Searching crystals of space group R32 for a chosen band gap

Here we look for a crystal with a band gap of 3.730 eV, within 0.100 eV, among 15 crystals of space group R32. One candidate at a time is calculated with BLYP using SIESTA 5.4.2. These calculations start from structures that had already been relaxed with PBEsol. The mean atomic mass of each candidate is already known, as listed in the table below.

| candidate | mean atomic mass (u) |
|---|---|
| CaZrRu2O6 | 42.9 |
| CaZrAl2O6 | 28.1 |
| CrAlWN3 | 50.8 |
| CrWMoN3 | 62.3 |
| AlInO3 | 38.0 |
| ScInO3 | 41.6 |
| NbCrWN3 | 61.8 |
| CaTiCo2O6 | 30.2 |
| CaSc2ZrO6 | 31.7 |
| CaZrFe2O6 | 33.9 |
| InBiO3 | 74.4 |
| CaHfCo2O6 | 43.2 |
| Co5Pd | 66.8 |
| GaInO3 | 46.5 |
| AlGaO3 | 28.9 |

Earlier results for crystals of space group R32 show that those with a higher mean atomic mass mostly have a smaller band gap. We can use this to guide the choice.

1. Starting with CaHfCo2O6, the calculation yields 0.335 eV.
2. This is too low, so a crystal with a lower mean atomic mass is taken next: CaZrAl2O6, with 28.1 u. It gives 3.733 eV.

This is the crystal we were looking for, so the search is finished.